## The biaxial strain in the (100) plane at which Fe3C (Pnma) reaches a given density

This part of the data set asks at which biaxial strain in the (100) plane the density of Fe3C (Pnma) reaches 8.15 g/cm³, within 0.02 g/cm³. The answer comes from calculations with PBEsol in Quantum ESPRESSO 7.5. Calculations exist at -1.5, -0.75, 0, +0.75 and +1.5 %. Settings in between were not run.

The first run, at 0 %, gives 8.23 g/cm³. The current value is too high, and stretching a crystal usually lowers its density. The search therefore moves to +0.75 %, which gives 8.16 g/cm³. This meets the target of 8.15 g/cm³ within the tolerance. The search took two runs in total.